### A search among crystals of space group R-3c that contain oxygen for a chosen band gap

This search aimed to find, among 11 crystals of space group R-3c that contain oxygen, one whose band gap came within 0.2 eV of 3.6 eV. Each candidate was calculated in turn with LDA using FLEUR. Before these calculations, the structures had been relaxed using PBE. The search made use of the mean atomic mass, known for every candidate, as listed in the following table.

| candidate | mean atomic mass (u) |
|---|---|
| CuOsO3 | 60.35 |
| YAlO3 | 32.78 |
| LiBiO3 | 52.78 |
| LaGaO3 | 51.33 |
| Ga2O3 | 37.49 |
| PrAlO3 | 43.18 |
| YScO3 | 36.37 |
| Ti2O3 | 28.75 |
| Al2O3 | 20.39 |
| YGaO3 | 41.33 |
| CuIrO3 | 60.75 |

For crystals of space group R-3c that contain oxygen, a higher mean atomic mass had mostly coincided with a smaller band gap in earlier results, so candidates were selected with this in mind. The search began with YAlO3, which gave 5.0 eV. The value exceeded the target, and YGaO3, whose mean atomic mass of 41.33 u was higher, was calculated next. It gave 3.6 eV. This crystal met the target within the tolerance, which concluded the search after two runs.